**The density of AgMo (Cmmm) as a function of strain along [001] under uniaxial stress**

For AgMo (Cmmm), the strain along [001] under uniaxial stress is sought at which the density comes to 10.678 g/cm³, with a tolerance of 0.002 g/cm³. Each run uses PBEsol as implemented in SIESTA. The available runs are restricted to the settings -2, -1, 0, +1 and +2 %.

Starting at 0 %, the calculation returns 10.713 g/cm³.

The last value was too high. Because stretching a crystal usually lowers its density, the search continued at +1 %, where the value is 10.684 g/cm³.

The direction of the last step was correct, but the target was not reached. Continuing to +2 % gives 10.679 g/cm³.

With this result the target of 10.678 g/cm³ is met within the tolerance, and the search ends.